**Finding the biaxial strain in the (0001) plane that gives Co3NiGe4 (R3) a chosen density**

We want the density of Co3NiGe4 (R3) to come to 9.26 g/cm³, give or take 0.02 g/cm³, by changing the biaxial strain in the (0001) plane. Each run is a calculation with PET-OMAD-S in UPET 0.3.1. Only the following settings are available for runs: -1.6, -0.8, 0, +0.8 and +1.6 %.

The first run, at 0 %, gives 9.09 g/cm³. Because stretching a crystal usually lowers its density, a result that is too low points toward -0.8 %. Running at -0.8 %, we obtain 9.17 g/cm³. If the value changes linearly, the target lies at about -1.70 %. So we take -1.6 %, the nearest setting, and find 9.26 g/cm³. The value falls within the tolerance, so no further runs are needed. In all, the search took three runs.

The following table gathers each run mentioned above, arranged in the order in which it was made.

| strain (%) | density (g/cm³) |
|---|---|
| 0 | 9.09 |
| -0.8 | 9.17 |
| -1.6 | 9.26 |